Which biaxial strain in the (0001) plane puts the band gap of Se (P3_121) at 1.246 eV, within 0.010 eV? Calculations with HSE06 in VASP settle it. The crystal structures used here were relaxed with PBE+D3(BJ) first. Runs are only available at -0.75, 0, +0.75 and +1.5 %.

At 0 % the result is 1.075 eV. That is too low, and one run doesn't tell which way to go, so I tried +0.75 %: 1.164 eV. A straight line through the last two runs reaches the target at about +1.44 %. The nearest available setting is +1.5 %, which gives 1.244 eV. Close enough to 1.246 eV, so that ends the search after three runs.